The aim was a density of 2.11 g/cm³ for Be (hcp), with a tolerance of 0.01 g/cm³, reached by varying the pressure. All runs were done in VASP 6.6.1 at the PBE+D3 level. Runs were available for 0, 2.5, 5 and 10 GPa, and only for these.

Starting at 5 GPa, the calculation returned 2.05 g/cm³. The result up to this point was too low, and pressure raises the density. The search accordingly moved to 10 GPa, where the value was 2.12 g/cm³. Since this met the target within the tolerance, the search was complete after two runs. By interpolating between the runs, the setting for exactly 2.11 g/cm³ was estimated at about 9.29 GPa.